The target is a minimum direct gap of 1.014 eV, with a tolerance of 0.100 eV, among 14 crystals that contain nitrogen. Each candidate is calculated in turn with rev-vdW-DF2 in Quantum ESPRESSO. The geometries come from an earlier relaxation with PBEsol.

For each candidate, the table gives the mean atomic mass, which is known beforehand.

```
candidate  structure  mean atomic mass (u)
Hf3N4          Fd-3m                    84
CdCN2           R-3m                    38
Ge3N4          Fd-3m                    39
GaAlN2           R3m                    31
HfSn5N8        F-43m                    63
InAlN2           R3m                    42
CdN2          I4/mmm                    47
AlBN2            R3m                    16
ScAlN2           R3m                    25
ScInN2        P4/mmm                    47
Zr3N4          Fd-3m                    47
YAlN2            R3m                    36
Sn3N4          Fd-3m                    59
GeSn5N8        F-43m                    56
```

The choice of candidates follows a pattern seen in earlier results for crystals that contain nitrogen: a higher mean atomic mass mostly comes with a smaller minimum direct gap.

The first candidate is CdN2, and its minimum direct gap comes out as 3.259 eV.

Too high. The search turns to Hf3N4, whose mean atomic mass of 84 u is higher, and finds 1.056 eV.

This is the crystal that was looked for, so the search ends here.